Here we're looking for the biaxial strain in the (0001) plane that gives MgZn2CdO4 (P3m1) an in-plane stress of -1.08 GPa, within 0.20 GPa. The calculations are done with MACE-MPA-0 in MACE. The runs are limited to -1.5, -0.75, +0.75 and +1.5 %, with nothing in between.

First try: +1.5 %, which gives 2.19 GPa.
So far the result is too high. The physics helps here: more stretching needs more tensile stress. Following that, we pick +0.75 %, which comes out at 1.13 GPa.
A straight line through the last two runs hits the target at about -0.81 %. The nearest setting we can use is -0.75 %, which gives -1.19 GPa.
That's within the tolerance of the target, so we can stop here.